# Tuning the mean nearest-neighbour distance of Nb2WMo (Pmm2) by pressure

I sought the pressure at which the mean nearest-neighbour distance of Nb2WMo (Pmm2) comes to 2.7580 Å with a tolerance of 0.0030 Å, running PBE calculations in VASP 6.6.1 at several settings. Calculations are available only at the following settings: 0, 4, 8, 12 and 16 GPa.

At 0 GPa, the starting point, the result is 2.7749 Å. It is known that pressure usually brings the atoms closer together. With the current value too high, this points me towards 4 GPa, where the result is 2.7600 Å. That is close enough to 2.7580 Å, and the search is complete.